**Finding a target formation energy among crystals that contain zinc**

A formation energy of -0.77 eV/atom, within 0.08 eV/atom, is looked for among 12 crystals that contain zinc. Candidates are calculated singly with LDA in GPAW. Values of mean nearest-neighbour distance, known for each candidate from previous calculations, are summarised in the following table.

| candidate | structure | mean nearest-neighbour distance (Å) |
|---|---|---|
| BaVZnO4 | I4mm | 1.994 |
| Mg6ZnCdO8 | Cmmm | 2.066 |
| ZnGeP2 | I-42d | 2.318 |
| YZnAgP2 | P3m1 | 2.514 |
| ZrZnCu2 | Heusler | 2.621 |
| SrCaZnN2 | Cmcm | 2.042 |
| Zn8Te2Se3S3 | P3m1 | 2.367 |
| Li6Zn2Ir6GeSn | Fmm2 | 2.547 |
| ZnHgSe2 | P6_3mc | 2.464 |
| Zn3CdS4 | Cm | 2.314 |
| ZnNi | WC type | 2.460 |
| SrZn5 | P6/mmm | 2.652 |

Earlier results for crystals that contain zinc show that those with a larger mean nearest-neighbour distance mostly have a higher formation energy. This was used to guide the choice of candidates. The search is started with ZnGeP2. Its formation energy is found to be -0.22 eV/atom. The value lies above the target, and a candidate with a smaller mean nearest-neighbour distance is taken: Mg6ZnCdO8 (2.066 Å), which gives -2.61 eV/atom. Fitting a straight line to the last two results gives a mean nearest-neighbour distance of about 2.260 Å. So Zn3CdS4 is next, at 2.314 Å. Its result is -0.83 eV/atom. Since the result lies within the tolerance of the target, the search among the crystals is ended here, after three runs.